Which of 13 crystals that contain nitrogen has a degree of spin polarisation near the Fermi level of 86 %, to within 3 %? The degree of spin polarisation near the Fermi level is calculated for one candidate at a time, with MS2 in VASP. Before these calculations, all structures were relaxed using PBEsol. The following table gives the known mean atomic mass for each candidate.

| candidate | structure | mean atomic mass (u) |
|---|---|---|
| Er3AlN | Pm-3m | 108.55 |
| NbCrWN3 | Imm2 | 61.79 |
| Cu2NCl | P3m1 | 44.14 |
| Co2NCl | P3m1 | 41.83 |
| ZrCrN2 | P-6m2 | 42.81 |
| Ti4TaN5 | P-6m2 | 44.25 |
| CrN | rock salt | 33.00 |
| CrMoN3F3 | Cm | 30.87 |
| Dy3AlN | Pm-3m | 105.70 |
| Mn2NCl | P3m1 | 39.83 |
| HfCrCN | R3m | 64.13 |
| TaNbCrN3 | Imm2 | 61.31 |
| ZrCrN2 | P-3m1 | 42.81 |

Among crystals that contain nitrogen, a higher mean atomic mass has mostly gone with a higher degree of spin polarisation near the Fermi level in earlier results. This helps us decide which candidate to try.

The search begins with Mn2NCl, for which the result is 20 %. Since the value is too low, we try Dy3AlN, whose mean atomic mass is higher at 105.70 u. The result is 85 %. The target of 86 % is met within the tolerance, so this is the crystal we wanted.